The target is a volume per atom of 29.5 Å³ for CdSe (wurtzite), within 0.1 Å³, and the setting to find is the biaxial strain in the (0001) plane. The runs used PBE in CP2K 2026.2. Runs are possible only at -2.4, -1.2, 0, +1.2 and +2.4 %.

I started at +2.4 %, which gives 30.7 Å³. The value so far is too high. Since stretching a crystal usually gives it more volume, the next run was 0 %, which gave 29.9 Å³. From a straight line through the last two points, the target falls at about −1.2 %. At −1.2 %, the nearest setting, the result is 29.5 Å³. That is close enough to 29.5 Å³, so no further runs are needed.

The runs above, in the order they were done:

```
strain (%)  volume per atom (Å³)
2.4                         30.7
0                           29.9
−1.2                        29.5
```